The question is which of 8 niobium-doped crystals that contain nitrogen has a change in volume per atom of 2.18 %, to within 0.10 %. The change in volume per atom is calculated for one candidate at a time with the unnamed code at the r2SCAN level.

The distance to the site's neighbours of every candidate is already known from previous calculations. The values are as follows.

| candidate | crystal structure | defect | mean distance to neighbours (Å) |
|---|---|---|---|
| HfTi3C2N2 | Pm | Nb-doped, cell of 32 atoms | 2.1812 |
| Hf4TiN5 | I4/mmm | Nb-doped, cell of 50 atoms | 2.2731 |
| SiN2 | Pa-3 | Nb-doped, cell of 48 atoms | 2.0797 |
| Zr3HfTiN5 | R3m | Nb-doped, cell of 40 atoms | 2.2670 |
| Si3N4 | P31c | Nb-doped, cell of 56 atoms | 1.9682 |
| Zr7HfN8 | C2/m | Nb-doped, cell of 32 atoms | 2.3084 |
| TiTaCN | R3m | Nb-doped, cell of 28 atoms | 2.2194 |
| Ti2AlN | P6_3/mmc | Nb-doped, cell of 32 atoms | 2.1563 |

Among niobium-doped crystals that contain nitrogen, a larger distance to the site's neighbours has generally gone together with a smaller change in volume per atom in earlier results. The search makes use of this.

We begin with Nb-doped Ti2AlN, which gives 0.45 %. To raise the result, a candidate with a smaller distance to the site's neighbours is needed, and Nb-doped Si3N4 (1.9682 Å) is calculated next, giving 2.12 %. The target of 2.18 % is matched to within the tolerance, and the search among the crystals stops here.